A search among crystals of space group P2/m that contain antimony for a chosen formation energy

Among 11 crystals of space group P2/m that contain antimony, a crystal with a formation energy of -0.3911 eV/atom, within 0.0300 eV/atom, was sought. Candidates were calculated one after another with PBE in GPAW 26.7.0.

Each candidate's mean atomic mass was available in advance and is shown in the table below.

| candidate | mean atomic mass (u) |
|---|---|
| Sr5SbP2O12 | 40.69 |
| Na2LiSb3S6 | 50.88 |
| Li6LaYSb4 | 63.04 |
| MnCoSb4 | 100.15 |
| CsK3Hg4Sb4 | 128.30 |
| CuAu3Sn2Sb2 | 141.92 |
| FeRuSb4 | 107.33 |
| BaSrCd4Sb4 | 116.16 |
| BaMgCd4Sb4 | 109.83 |
| GeBiSbTe4 | 130.54 |
| ZrPtSb2Cl2 | 100.12 |

The choice was guided by earlier results for crystals of space group P2/m that contain antimony, in which a higher mean atomic mass mostly went with a higher formation energy.

Starting with FeRuSb4, the formation energy was found to be -0.1286 eV/atom. The value exceeded the target, and MnCoSb4, whose mean atomic mass of 100.15 u was lower, was calculated next. It gave -0.0803 eV/atom. The calculation for MnCoSb4 did not follow the rule of thumb and led away from the target, so the mean atomic mass was not the only factor. Further candidates were then tried. Since the result was too high, the next candidate was chosen with a lower mean atomic mass. This was Li6LaYSb4 (63.04 u), which gave -0.8605 eV/atom. This was too low, so a crystal with a higher mean atomic mass was tried next: ZrPtSb2Cl2, with a mean atomic mass of 100.12 u. It gave -0.4004 eV/atom. This crystal met the target within the tolerance, which concluded the search after four runs.